## Which pressure gives Zn2SeS (P3m1) the wanted lattice parameter a

The goal is the pressure that brings the lattice parameter a of Zn2SeS (P3m1) to 3.882 Å, with a tolerance of 0.002 Å. The runs use Stillinger-Weber in LAMMPS. The available runs cover 0, 0.5, 1, 1.5 and 2 GPa and no other settings.

The first run, at 1.5 GPa, gives 3.890 Å. The value so far is too high. Since pressure usually shortens the lattice parameters, the search moves to 2 GPa, which gives 3.882 Å. This value falls within the tolerance, and the search concludes.